# Finding a crystal with a wanted mean nearest-neighbour distance among crystals that contain niobium

Goal of this workflow: among 10 crystals that contain niobium, find one whose mean nearest-neighbour distance is within 0.03 Å of 2.16 Å. The candidates are calculated one at a time in VASP at the r2SCAN level. For every candidate the mean atomic mass is known in advance, as shown here.

<table>
<tr><th>candidate</th><th>structure</th><th>mean atomic mass (u)</th></tr>
<tr><td>ZrHfNb2S8</td><td>C2/m</td><td>59</td></tr>
<tr><td>NbO2</td><td>I4_1/amd</td><td>42</td></tr>
<tr><td>Sr4TaNbAl2O12</td><td>I4/mmm</td><td>44</td></tr>
<tr><td>NbGaPt</td><td>half-Heusler</td><td>119</td></tr>
<tr><td>NaNb2AgO6</td><td>R3</td><td>41</td></tr>
<tr><td>Nb4CoP</td><td>P4/mcc</td><td>77</td></tr>
<tr><td>NbW</td><td>Amm2</td><td>138</td></tr>
<tr><td>YTaNbInO8</td><td>P2</td><td>50</td></tr>
<tr><td>La3YTa2Nb2O16</td><td>C2</td><td>55</td></tr>
<tr><td>TaNbIr6</td><td>P-6m2</td><td>178</td></tr>
</table>

Among crystals that contain niobium, a higher mean atomic mass has mostly gone with a larger mean nearest-neighbour distance in earlier results, and the search uses this to choose candidates. To begin, we calculate YTaNbInO8 and obtain 1.96 Å. Too low, so we pick a candidate with a higher mean atomic mass. Nb4CoP has 77 u and gives 2.55 Å. A straight line through the last two results puts the target at a mean atomic mass of about 59 u. Of the candidates left, ZrHfNb2S8 comes nearest with 59 u, and it gives 2.49 Å. Too high, so we pick a candidate with a lower mean atomic mass. La3YTa2Nb2O16 has 55 u and gives 1.97 Å. Summary of the search: the results so far, together with the rule that steered it, place the wanted mean atomic mass between 55 u and 59 u. None of the candidates left untried falls within those bounds, so the search ends with no match. The closest value came from La3YTa2Nb2O16, at 1.97 Å.